Adjustment of share of Tl replaced by Sn to obtain a given lattice parameter c in Hf4Tl3 (P6/mmm)

The aim is to find the share of Tl replaced by Sn for which Hf4Tl3 (P6/mmm) has a lattice parameter c of 5.291 Å, to within 0.008 Å. Calculations with PBEsol, carried out in VASP, serve this purpose. For this purpose, computations are limited to the values 0, 33.3, 66.7 and 100 %.

The search begins at 100 %, where the result is 5.269 Å.

At the limit of the range the value obtained was lower than required. The search therefore moves inward to 33.3 %, for which the calculation gives 5.375 Å.

The results at 33.3 % and 100 % fall on either side of the target, so the search continues at 66.7 %, which lies between them. The value obtained is 5.309 Å.

The settings 66.7 % and 100 % are adjacent among those available, and the target of 5.291 Å lies between their results, yet neither result falls within the tolerance. The closer of the two is 66.7 %, with 5.309 Å. Linear interpolation between the two results places the target at about 82 %.